### Finding the biaxial strain in the (0001) plane that gives SiGe4SnN8 (R3m) a chosen density

The aim here is to find the biaxial strain in the (0001) plane at which SiGe4SnN8 (R3m) has a density of 6.49 g/cm³, within 0.01 g/cm³. The density was calculated with PBEsol in VASP. Only the settings -1, -0.5, 0, +0.5 and +1 % are accessible in these calculations.

The search begins at 0 %, with a result of 6.38 g/cm³.

Our value is too low. We know that stretching a crystal usually lowers its density, so the next setting to try is -1 %, and it yields 6.49 g/cm³.

This value is close enough to the target of 6.49 g/cm³, and no further runs are needed.